Tuning the lattice parameter b of NbSi3Ge2C2 (Amm2) by pressure

Using Quantum ESPRESSO 7.5 with PBEsol, the search determines the pressure at which the lattice parameter b of NbSi3Ge2C2 (Amm2) equals 6.106 Å, within a tolerance of 0.009 Å. The available settings are 0, 2.5, 5 and 10 GPa, and runs at any other setting are not possible.

Starting at 0 GPa, the workflow obtains 6.122 Å. The latest result is too high. The next setting is taken from the side indicated by the fact that pressure usually shortens the lattice parameters, so the search proceeds to 2.5 GPa, where the value is 6.077 Å. The settings 0 GPa and 2.5 GPa are neighbours among those available, and the target of 6.106 Å lies between their results, yet neither result falls within the tolerance. The closest is 0 GPa, with 6.122 Å. A straight line between the two results reaches the target at about 0.9 GPa.